### Search over thickness of a film with (101) faces for a chosen density of states near the Fermi level of TiCu (P4/nmm)

For TiCu (P4/nmm), the thickness of a film with (101) faces that gives a density of states near the Fermi level of 0.91 states/eV per atom, within 0.01 states/eV per atom, is sought with PBEsol calculations in VASP. The geometries come from an earlier relaxation with PBE. The search is limited to runs at 8.3, 11.1, 13.8 and 16.6 Å.

Run one: 13.8 Å, with 0.83 states/eV per atom. The value falls short of the target, and the right direction is not yet clear. At 11.1 Å, the result is 0.91 states/eV per atom. The result lies within tolerance, and the search is complete after two runs.